The question was which of 13 crystals of three elements had a volume per atom of 20.9 Å³, within 0.6 Å³. I calculated the volume per atom for one candidate at a time with PBE in VASP. I already had the mean atomic mass for all candidates:

```
candidate  structure  mean atomic mass (u)
Y3ScCu4        Im-3m                  70.7
HfVO4             Pc                  48.9
Si3GeO8           C2                  23.7
MgHfZn4        F-43m                  77.4
Sn2CO2         I-4m2                  56.3
RbMnSn4         Pnma                 102.5
Lu2MnIn8      P4/mmm                 120.3
TiVSi2        P2_1/m                  38.7
YAuAs2        P4/nmm                 108.9
Hf4CN3          Cmmm                  96.0
V3Al3N8         R-3m                  24.7
SmV2Fe10        Immm                  62.4
Ga2SbAs         Ima2                  84.0
```

I relied on a trend seen in earlier results for crystals of three elements: a higher mean atomic mass mostly came with a larger volume per atom.

I started with Si3GeO8, which gave 15.4 Å³.

Too low, so I moved to a higher mean atomic mass and tried HfVO4, whose mean atomic mass is 48.9 u. The result was 10.8 Å³.

The step to HfVO4 led away from the target, against expectation, so the mean atomic mass did not tell the whole story. The search continued. Since the value was too low, I went for Hf4CN3, with a higher mean atomic mass of 96.0 u. It came out at 11.9 Å³.

The result was below the target, so the next candidate needed a higher mean atomic mass. I chose Lu2MnIn8 (120.3 u), which gave 23.9 Å³.

Joining the last two results with a straight line gave about 114.2 u for the mean atomic mass needed. I picked YAuAs2 (108.9 u), the nearest one left, and got 20.6 Å³.

With this crystal inside the tolerance, the search was complete after five runs.